For ScS (rock salt), which strain along [110] under uniaxial stress gives a Fermi velocity of 7.046 ×10⁵ m/s, to within 0.010 ×10⁵ m/s? Calculations with PBE, run in VASP, will tell us. Calculations can only be run at the following settings: 0, +0.75, +1.5 and +2.25 %.

We start at +0.75 %, which gives 7.079 ×10⁵ m/s.

The result is above the target. To find which way to go, we make a second run at +2.25 %, which gives 6.978 ×10⁵ m/s.

From a straight line through the two most recent points, the target lies near +1.24 %. At +1.5 %, the nearest available setting, the result is 7.025 ×10⁵ m/s.

Between +0.75 % and +1.5 % the result passes through 7.046 ×10⁵ m/s, but neither setting gives a value within the tolerance. The nearer one is +1.5 %, with 7.025 ×10⁵ m/s. On a straight line between the two results, the target would sit at approximately +1.21 %.

The runs discussed so far are summarised below, in the order in which they were performed.

```
strain (%)  mean Fermi velocity (×10⁵ m/s)
0.75                                 7.079
2.25                                 6.978
1.5                                  7.025
```